Dependence of the volume per atom of Hf2Pb2N3F3 (Pmmm) on pressure

This section determines the pressure for which the volume per atom of Hf2Pb2N3F3 (Pmmm) is 15.211 Å³ within 0.080 Å³. All runs use PBE in the unnamed plane-wave code. Runs are available at 0, 4, 8, 12 and 16 GPa and at no intermediate or further settings.

Starting at 8 GPa, the calculated value is 14.344 Å³. So far the result is too low. From physics, pressure lowers the volume per atom. Accordingly, 4 GPa was run next, and it gave 14.742 Å³. From the last two runs, a linear estimate gives roughly −0.7 GPa. The next run is therefore at 0 GPa, the nearest possible setting, and gives 15.204 Å³. The result is within the tolerance, which ends the search. In total, three runs were needed.

The runs described above are listed in the following table in order of execution.

| pressure (GPa) | volume per atom (Å³) |
|---|---|
| 8 | 14.344 |
| 4 | 14.742 |
| 0 | 15.204 |